For Ti3GeC2 (P6_3/mmc), we vary the biaxial strain in the (0001) plane until the in-plane stress matches -6.36 GPa within 0.60 GPa. All runs use PET-OMAD-S in UPET 0.3.1. The available settings are limited to -1.6, -0.8, +0.8 and +1.6 %.

The first run, at +1.6 %, gives 5.60 GPa. The current value is too high. Since more stretching needs more tensile stress, the next run uses -0.8 % and gives -3.04 GPa. A straight line through the last two runs reaches the target at about -1.72 %. The nearest available setting is -1.6 %, which gives -6.27 GPa. At -1.6 %, the value of -6.27 GPa lies within the tolerance, so the search stops here after three runs.